This part looks for the biaxial strain in its plane that gives ZrS2 (single layer) a film height of 2.84 Å, within 0.01 Å. All runs use LDA in CP2K. We can only run the calculation at -1.5, -0.75, 0, +0.75 and +1.5 %.

Our first run is at 0 % and gives 2.88 Å. We are above the target but do not yet know which way to go, so we also run at −1.5 %. That gives 2.93 Å. A linear estimate based on the last two runs gives about +1.20 %. The closest available choice is +1.5 %, which yields 2.83 Å. This is close enough to the target of 2.84 Å, and the search ends after three runs.